The question is at which biaxial strain in the (001) plane the minimum direct gap of Zn2BeHgTe4 (Pm) reaches 0.54 eV, within 0.02 eV. Calculations with PBEsol in GPAW answer it. Only the settings 0, +1.5, +3 and +4.5 % are available for runs.

A first calculation at 0 % yields 0.87 eV. The first setting tried was the outermost one available. The value it produced was too high. Only one direction is left open. The next run uses +3 % and returns 0.70 eV. Drawing a straight line through the last two results gives about +5.8 %. The closest setting available is +4.5 %. It yields 0.54 eV. The tolerance is met. The search is complete after three runs.

The table below lists all runs in the order in which they were made.

```
strain (%)  minimum direct gap (eV)
0                              0.87
3                              0.70
4.5                            0.54
```